### Target band gap for Sr2TlAsI2 (P-6m2): search over biaxial strain in the (0001) plane

For Sr2TlAsI2 (P-6m2), the biaxial strain in the (0001) plane is varied until the band gap comes to 0.347 eV within 0.007 eV. Runs use GPAW with PBE. Calculations can be run at 0, +0.75, +1.5 and +2.25 % and at no other settings.

Run 1 at +2.25 %: 0.440 eV. The first run was made at an end of the range, and its value exceeds the target. This leaves settings on one side only, and +1.5 %, run next, gives 0.394 eV.

From a straight line through the last two results, the target lies near +0.73 %. At +0.75 %, the closest available setting, the result is 0.345 eV. The tolerance is met, which completes the search after three runs.